At which biaxial strain in the (001) plane does the minimum direct gap of Na3AlP2 (Ibam) reach 2.25 eV, within 0.01 eV? To answer this, calculations with r2SCAN in GPAW are run at several settings. The calculations, however, can only be carried out at -4.5, -3, -1.5 and 0 %, and at no other settings.

The first run, at 0 %, gives 2.20 eV.

An extreme setting was used for the first run, and the value it produced is too low. This leaves settings on one side only, and the natural next step is -1.5 %. That run gives 2.24 eV.

The result is close enough to the target value of 2.25 eV to fall within the tolerance, and the search is complete after two runs.